Finding the pressure at which ZnPbTe2 (R-3m) reaches a set volume per atom

Question: which pressure gives ZnPbTe2 (R-3m) a volume per atom of 28.875 Å³, within 0.060 Å³? It is answered by runs with SevenNet-0 in SevenNet. The setting must be one of 0, 0.5, 1 and 1.5 GPa, as no other runs are possible.

At 0 GPa, the first run gives 29.380 Å³. Here the value is too high. It is known that pressure lowers the volume per atom, so 1 GPa is chosen next. The run gives 28.748 Å³. The runs at 0 GPa and 1 GPa bracket the target. A run at 0.5 GPa, between them, gives 29.055 Å³. Between the neighbouring settings 0.5 GPa and 1 GPa the result passes the target of 28.875 Å³, yet both miss the tolerance. So the search ends without a match. 1 GPa comes closest with 28.748 Å³, and a straight line between the two points gives about 0.79 GPa for the target.